Choosing from crystals of space group I4mm by minimum direct gap

I looked for a crystal among 11 crystals of space group I4mm with a minimum direct gap of 0.881 eV within 0.100 eV, calculating one candidate at a time with PBE in Quantum ESPRESSO.

The formation energy for each candidate, from earlier calculations:

| candidate | formation energy (eV/atom) |
|---|---|
| ZnPb4Se4S | -0.49 |
| WMo2TeO12 | -1.61 |
| TaNbO5 | -2.63 |
| Sr2CaTi2O7 | -3.10 |
| ScAlGaN3 | -0.95 |
| YSc2In2N5 | -0.93 |
| Sr2CaZr2O7 | -3.16 |
| Sr2CaHf2O7 | -3.23 |
| HfWO5 | -2.60 |
| Pb5Te3SeS | -0.44 |
| Sn2Pb3Te3Se2 | -0.40 |

In earlier results for crystals of space group I4mm, the minimum direct gap was mostly smaller where the formation energy was higher. I took this as the guide for the search. First candidate: Sr2CaHf2O7, giving 3.990 eV. Too high. I moved to a higher formation energy with Sn2Pb3Te3Se2 (-0.40 eV/atom), which gives 0.278 eV. The linear estimate from the last two results is a formation energy of about -0.86 eV/atom. The closest remaining candidate is YSc2In2N5, at -0.93 eV/atom, giving 0.674 eV. A straight line through the last two results puts the target at a formation energy of about -1.21 eV/atom. Of those left, ScAlGaN3 comes nearest (-0.95 eV/atom), and it gives 0.876 eV. This crystal is the one being sought, so the search ends after four runs.